Suppose we need LiHgB2C2 (P-3m1) with a lattice parameter c of 9.1943 Å, within 0.0300 Å. Which pressure achieves this? Calculations with PBE+D3(BJ) in VASP will tell. Calculations are available only at the following settings: 0, 2, 4, 6 and 8 GPa.

A first calculation at 0 GPa returns 9.3601 Å. Physics tells us that pressure usually shortens the lattice parameters. With the current value too high, the search moves to 4 GPa, which gives 9.0368 Å.

Drawing a straight line through the last two points gives an estimate of about 2.1 GPa. We run the nearest setting, 2 GPa, and get 9.1843 Å. With this result inside the tolerance, the search ends after three runs.